This search asks at which biaxial strain in the (0001) plane the strain normal to the plane of KCd4P3 (R-3m) reaches 1.493 %, within 0.300 %. PBEsol+D3(BJ) calculations in SIESTA answer it. Runs exist only at the following settings: -3, -1.5, +1.5 and +3 %.

Starting at +3 %, the calculation gives −2.871 %.

Because the value is too low and a crystal that is stretched in a plane usually gets thinner across it, the search chooses −1.5 % next. That run returns 1.304 %. This value falls within the tolerance of the target, so the search ends here after two runs.